At what share of Ge replaced by P does the lattice parameter b of GeSn (Pm) come to 4.367 Å, within 0.008 Å? To answer this, we ran calculations with PBEsol in GPAW 26.7.0 at a sequence of settings. Only the settings 0, 6.25, 12.5 and 25 % were available for runs, and no values between them have been computed.

We began at 0 % and obtained 4.308 Å. Since the first result was too low and had come from a setting at the edge of the range, every remaining candidate lay on a single side of it. The search moved to 12.5 %, and this run gave 4.403 Å. From a linear estimate based on the last two runs we expected the target at about 7.8 %, so we ran at 6.25 %, the closest setting available, and obtained 4.363 Å. The result matches the target of 4.367 Å within the tolerance, and with three runs made the search was finished.